Matching a set minimum direct gap for Si2N2O (Cmc2_1) by varying the biaxial strain in the (001) plane

To find the biaxial strain in the (001) plane giving Si2N2O (Cmc2_1) a minimum direct gap of 5.628 eV (tolerance 0.030 eV), a series of PBEsol calculations was carried out in GPAW. The settings open to calculation are limited to -4.5, -3, -1.5 and 0 %.

The first run, at -1.5 %, gives 5.156 eV.

This lies below the target. To establish the direction, a second run is carried out at -3 %, which gives 5.394 eV.

A straight line through the last two runs reaches the target at about -4.5 %. The nearest available setting is -4.5 %, which gives 5.614 eV.

As this is within the tolerance around the target, the search ends.

Below is the full set of runs, listed in the order performed.

| strain (%) | minimum direct gap (eV) |
|---|---|
| -1.5 | 5.156 |
| -3 | 5.394 |
| -4.5 | 5.614 |